For MgCdCl4 (single layer), the question is which strain along the line at right angles to a shortest lattice vector under uniaxial stress yields a mean nearest-neighbour distance of 2.536 Å, within 0.001 Å. The answer is sought through PBEsol calculations performed with GPAW 26.7.0. Results can be obtained at 0, +1, +2 and +4 %. Intermediate or additional settings are not available.

The search begins at 0 %, which gives 2.529 Å. At this stage the result is too low. It is known that stretching a crystal usually moves its atoms apart. The search therefore moves to +1 %, where the value is 2.533 Å.

A linear estimate from the last two results places the target near +1.8 %. At +2 %, the closest setting available, the value is 2.536 Å. At +2 %, the result of 2.536 Å lies within the tolerance, and the search ends after three runs.